Screening crystals of three elements for a target minimum direct gap

One by one, 12 crystals of three elements can be calculated with RPBE+D3(BJ) in PySCF. The question is which of them has a minimum direct gap of 2.379 eV, within 0.100 eV. The structures themselves come from an earlier relaxation with PBE.

What is known in advance is the mean atomic mass of each candidate, given in the following table.

```
candidate  structure  mean atomic mass (u)
InPS4            I-4                  45.7
Cd3HgSe4          Pm                 106.7
SiPbC2          P3m1                  64.8
CsAgCl2         Cmcm                  77.9
GeSiC2          P3m1                  31.2
Cd3HgTe4          Pm                 131.0
Si3SnC4         P3m1                  31.4
Cd3HgS4           Pm                  83.3
Cs2TeCl6       Fm-3m                  67.3
Si3GeC4         P3m1                  25.6
Cs2PbCl6       Fm-3m                  76.2
SiSnC2          P3m1                  42.7
```

Within crystals of three elements, earlier results link a higher mean atomic mass to a smaller minimum direct gap in most cases. That link steers the choice.

Calculated first, Cs2PbCl6 yields a minimum direct gap of 1.478 eV. That is too low, so the next candidate should have a lower mean atomic mass: InPS4, at 45.7 u. It gives 2.452 eV. That matches the target of 2.379 eV within the tolerance, so the search ends with this crystal.